The task is to find the biaxial strain in the (0001) plane that gives TiPbBi2O6 (R3) a mean nearest-neighbour distance of 2.0919 Å within 0.0007 Å. Each run is an LDA+U calculation in SIESTA. We can run the calculations at -1, 0, +1 and +2 % and at no other setting.

At +2 %, the first calculation gives 2.1017 Å.

So far the value is too high. The next setting follows from the fact that stretching a crystal usually moves its atoms apart, which points to 0 %. Its result is 2.0916 Å. The value is acceptably close to 2.0919 Å, so no further runs are needed.